We require a crystal, from 10 crystals that contain bismuth, whose elastic constant C12 is 119.54 GPa (tolerance 4.00 GPa). Each candidate is calculated in turn with UPET 0.3.1 at the PET-OMAD-S level.

For each candidate, the mean nearest-neighbour distance from previous calculations is tabulated below.

```
candidate,mean nearest-neighbour distance (Å)
CaSn2BiAs (P3m1),2.9516
AlBiO3 (R3c),1.9728
GaBi (wurtzite),2.7371
NaMgBi (P4/nmm),3.0530
AlGa2Bi3 (P-3m1),2.9735
AlGaBi2 (P-4m2),2.7447
Ga4Bi2SbP (I-42m),2.5092
Ca3Bi2 (P-3m1),3.1965
GaMo6Bi (Pm-3),2.5210
PtBi2 (Pa-3),2.7759
```

Among crystals that contain bismuth, a larger mean nearest-neighbour distance has generally gone with a lower elastic constant C12 in earlier results, and the search is steered accordingly.

Starting with NaMgBi, the elastic constant C12 comes out at 9.16 GPa. This is below the target, so a crystal with a smaller mean nearest-neighbour distance was chosen next: Ga4Bi2SbP, whose mean nearest-neighbour distance is 2.5092 Å. It gives 38.70 GPa. The value falls short of the target. We therefore moved to AlBiO3, whose mean nearest-neighbour distance is smaller at 1.9728 Å, and obtained 118.99 GPa. This crystal meets the requirement, and no further candidates need checking.